For LiC6 (P6/mmm), the goal is a surface energy of 4.000 J/m² within 0.003 J/m², and the thickness of a film with (10-10) faces that gives it is sought through r2SCAN calculations in the unnamed plane-wave code. The available settings were limited to 3.7, 7.5, 11.2 and 14.9 Å.

Starting at 7.5 Å, the calculation gives 3.972 J/m².

A second run at 11.2 Å is needed, because the value is too low and one point alone does not show the direction. It gives 4.001 J/m². That result lies close enough to 4.000 J/m², so no further run is needed.